To find the biaxial strain in the (0001) plane that gives Al2O3 (R-3c) a mean nearest-neighbour distance of 1.848 Å (within 0.002 Å), we ran a series of PBE calculations in Quantum ESPRESSO 7.5. For this question, the choice is limited to -2, -1, 0, +1 and +2 %, since those are the only settings at which runs are possible.

At +2 %, the result is 1.895 Å. At this point the result is too high. It is known that stretching a crystal usually moves its atoms apart. Following that, the next run uses 0 %, and the value there is 1.872 Å. A linear estimate from the last two runs puts the target near -2.1 %. We run at -2 %, the closest available setting, and get 1.849 Å. This is acceptably close to the target of 1.848 Å, so the search is complete.